The question was at which strain along [100] under uniaxial stress the mean nearest-neighbour distance of TiWSi4 (Amm2) would reach 2.5129 Å, within 0.0020 Å, and we answered it with PET-MAD-S 1.6 calculations in UPET 0.3.1. Only the settings -2, -1, 0, +1 and +2 % are admissible for the calculations.

To begin with we ran at +1 %, and the result was 2.5288 Å. Since stretching a crystal usually moves its atoms apart, and our value was too high, we went to 0 % next. It came out at 2.5213 Å. Going by a straight line through the two latest results, the target sat at roughly −1.1 %. The closest setting on offer was −1 %, which came out at 2.5142 Å. So we had hit the target within the tolerance and stopped.